**A crystal with a chosen mean nearest-neighbour distance among crystals of space group R3m**

To find, among 11 crystals of space group R3m, the one with a mean nearest-neighbour distance of 2.5436 Å, within 0.0200 Å, I calculated the candidates one by one using revPBE+D3 in SIESTA.

The mean atomic mass, which did not need calculating, is given for each candidate in the table below.

```
candidate,mean atomic mass (u)
Bi2Sb2Se3S3,99.46
BiSb3S6,76.66
BiSbTe2S,123.60
HgCdSe2,117.74
Cd2PCl,72.81
GaInN2,53.14
Sr2IBrCl2,75.49
CdHgS2,94.28
Ga7As2P5,56.63
BiSb3Se6,104.81
HgCdTe2,142.05
```

Among crystals of space group R3m, a higher mean atomic mass has mostly gone with a larger mean nearest-neighbour distance in earlier results, which helped decide which candidate to try. The first candidate was BiSb3Se6, with a mean nearest-neighbour distance of 2.8901 Å. This was too high, which called for a lower mean atomic mass. I chose Cd2PCl at 72.81 u, and the result was 2.5519 Å. That makes this crystal the one being looked for, and the search stops here.